## Controlling the minimum direct gap of Ge3Sn3N8 (Pm) with the biaxial strain in the (001) plane

Our aim is a minimum direct gap of 0.75 eV for Ge3Sn3N8 (Pm), within 0.01 eV, by choosing the biaxial strain in the (001) plane. We find the right setting through BLYP calculations done with SIESTA. All structures had first been relaxed with PBEsol, and the calculations were then done on those structures. The settings open to us are limited to 0, +0.75, +1.5 and +2.25 %, so only these can be considered.

We begin at +2.25 %, which gives 0.70 eV. Since the first run sat at an extreme setting and gave too low a value, only one direction is left to search. The next run used +0.75 %. It gave 0.78 eV. A linear estimate from the last two runs points to about +1.31 %. The nearest setting we can use is +1.5 %, and it gives 0.75 eV. This is within the tolerance, so the search ends here.